A target Debye temperature among crystals that contain iron

Which of 12 crystals that contain iron has a Debye temperature of 485.9 K, within 10.0 K? We calculate the Debye temperature for one candidate at a time, with PET-OMat-S in UPET. Earlier work gives us the mean nearest-neighbour distance for all candidates. The table collects them.

| candidate | mean nearest-neighbour distance (Å) |
|---|---|
| LiFe3Co3Ge4 (R3m) | 2.4213 |
| FeRe3Si4 (R3) | 2.3782 |
| NdFeCuSi3 (P-6m2) | 2.5270 |
| Fe2N3 (P-3m1) | 1.7012 |
| FeNi2Mo2 (C2/m) | 2.4785 |
| Fe7Ni (Cmmm) | 2.4505 |
| La2AlFeO6 (R-3) | 2.0321 |
| Al5Fe3 (P4/mmm) | 2.4558 |
| Fe3Co3Ni2 (P2/m) | 2.4910 |
| FeNi6 (C2/m) | 2.4767 |
| La2FeCoO6 (Fm-3m) | 2.0753 |
| AlFe3O6 (R3) | 1.9489 |

We draw on earlier results for crystals that contain iron. In these, a larger mean nearest-neighbour distance mostly means a lower Debye temperature. That steers the choice. The first candidate is Al5Fe3. Its Debye temperature comes out as 646.9 K. Too high. Fe3Co3Ni2 has a larger mean nearest-neighbour distance, 2.4910 Å. Its result is 408.2 K. This is too low. So we pick a crystal with a smaller mean nearest-neighbour distance: FeNi6, with 2.4767 Å. It gives 482.5 K. So this crystal is the one we want. The search ends.